We want to find the biaxial strain in the (100) plane at which BiSbAs2O10 (P-1) has an effective electron mass of 0.648 mₑ, to within 0.005 mₑ, using PBE in VASP 6.6.1. Because runs can only be done at -2, -1, 0, +1 and +2 %, the question has to be settled at one of these settings.

The first run, at -2 %, gives 0.622 mₑ. The first run used the setting at the very end of the range, and its result came out too low. That leaves only the settings on one side of it, so the next run used 0 %, which gave 0.663 mₑ. A linear estimate based on the last two runs suggests about -0.7 %, so the next run is at -1 %, which comes out at 0.650 mₑ. This meets the tolerance, and the search is finished.